Mn2Al (I4/mmm): the share of Mn replaced by Re that gives the wanted density

The share of Mn replaced by Re at which the density of Mn2Al (I4/mmm) reaches 15.2 g/cm³, within 0.5 g/cm³, is sought by calculations with MACE-MPA-0 in MACE 0.3.16. No settings other than 0, 25, 50, 75 and 100 % were considered in the runs.

The search is started at 25 %, which gives 8.9 g/cm³. The value falls short of the target, but the direction of change cannot be told from a single run. A further run at 75 % gives 13.3 g/cm³.

A linear estimate from the last two runs places the target at about 97 %, so the nearest available setting, 100 %, is used. It gives 15.5 g/cm³. With this, the tolerance is satisfied. In total, three runs were made.